## Search among films with (001) faces that contain silicon for a crystal with a given work function

Among 10 films with (001) faces that contain silicon, we look for one with a work function of 2.55 eV within 0.05 eV, calculating candidates one at a time with PBEsol in VASP 6.6.1. Previously calculated mean nearest-neighbour distances of the candidates are given in the table below.

| candidate | crystal structure | film | mean nearest-neighbour distance (Å) |
|---|---|---|---|
| TiPdSi2(001) | P2_1/m | 13.7 Å | 2.42 |
| TiSiGe(001) | P2/c | 6.3 Å | 2.46 |
| NbPdSi(001) | Pnma | 7.4 Å | 2.50 |
| Ti2MoSi6(001) | C222 | 13.0 Å | 2.54 |
| CoRuSi2(001) | – | 9 Å, Ru at the surface | 2.33 |
| HfTiSi4(001) | – | 8 Å, Hf at the surface | 2.56 |
| Hf2Ti3Si10(001) | – | 11 Å, Hf at the surface | 2.55 |
| Ir2SiO6(001) | – | 10 Å, Si at the surface | 1.79 |
| ZrPtSi(001) | Pnma | 3.8 Å | 2.47 |
| BaSi(001) | Cmcm | 10.2 Å | 2.86 |

For films with (001) faces that contain silicon, earlier results indicate that the work function is mostly smaller where the mean nearest-neighbour distance is larger. This guides the choice.

1. TiPdSi2(001) comes first and gives 4.94 eV.
2. Since the result is too high, we turn to a larger mean nearest-neighbour distance and take BaSi(001) (2.86 Å). It gives 2.56 eV.

This is the crystal sought, and the search ends.